Among 10 crystals of space group R3, one is sought with a formation energy of -0.5582 eV/atom, within 0.0900 eV/atom. Since each formation energy must be calculated with PBEsol in GPAW 26.7.0, the candidates are taken one by one.

Earlier calculations give the volume per atom for each candidate, as shown below.

| candidate | volume per atom (Å³) |
|---|---|
| AlGa3O6 | 9.6 |
| HfAl2SnO6 | 10.7 |
| RuMo3Ge4 | 14.8 |
| ZrTiMn2O6 | 11.3 |
| MnRu3Ge4 | 13.8 |
| Fe2SnPbO6 | 11.8 |
| Al2FeBiO6 | 10.3 |
| Al4Ni3Pt | 12.7 |
| LaFe2RuO6 | 11.3 |
| LuAlGa2O6 | 10.3 |

For crystals of space group R3, earlier results indicate that a larger volume per atom mostly goes with a higher formation energy, and the choice of candidates is guided by this. The search opens with LaFe2RuO6. Its formation energy is -1.6584 eV/atom. The result falls short of the target. The next candidate therefore has a larger volume per atom: Al4Ni3Pt (12.7 Å³), which gives -0.7362 eV/atom. The value is below the target, which points to a larger volume per atom. Accordingly, MnRu3Ge4 (volume per atom 13.8 Å³) is calculated and gives -0.2778 eV/atom. In total, three runs were carried out. Their results, like the rule used to choose candidates, indicate that the wanted crystal should have a volume per atom between 12.7 Å³ and 13.8 Å³. Since no untried candidate lies within these bounds, the search stops at this point. The nearest value obtained was -0.7362 eV/atom, for Al4Ni3Pt.